## Search for the share of Ni replaced by Co at which AlNi (CsCl type) reaches a target lattice parameter c

The share of Ni replaced by Co at which the lattice parameter c of AlNi (CsCl type) equals 4.9488 Å within 0.0060 Å is sought. Calculations are carried out with PET-OMat-S in UPET. Calculations can be performed only at 0, 33.3, 66.7 and 100 %.

The initial setting is 100 %, for which the calculation gives 4.9382 Å.

With the first run made at a limit of the range and its value too low, settings on only one side are left for consideration. 66.7 % is selected next. The result is 4.9666 Å. The search ends without a match. Between 66.7 % and 100 %, which are neighbours among the available settings, the target of 4.9488 Å is crossed, yet both results fall outside the tolerance. 100 % comes closest, giving 4.9382 Å. Linear interpolation places the target at about 88 %.